The task here is to pick out, from 10 crystals that contain phosphorus, one with a Grüneisen parameter of 0.4 to within 0.1. The Grüneisen parameter is calculated one crystal after another, using PBEsol in VASP.

From earlier calculations, the formation energy of each candidate is already known:

```
candidate,formation energy (eV/atom)
NbP2 (C2/m),-0.80
AlGa3P4 (R3m),-0.45
La4As3P (Pm-3m),-1.54
CaNi2P2 (I4/mmm),-0.94
YP (rock salt),-1.68
Li2Zn2AsP (P-4m2),-0.52
La4PSe3 (Pm-3m),-1.95
B4Sb3P (P-43m),0.26
Al3Sb2P (P3m1),-0.19
NaSrP (P-62m),-0.81
```

Among crystals that contain phosphorus, a higher formation energy has mostly gone with a smaller Grüneisen parameter in earlier results, so the search uses that as a guide.

First candidate: AlGa3P4. Its Grüneisen parameter comes out at 0.7. That's too high, so next is a crystal with a higher formation energy: Al3Sb2P, at -0.19 eV/atom. It gives 0.4. So this crystal is the one, and no further candidates need checking.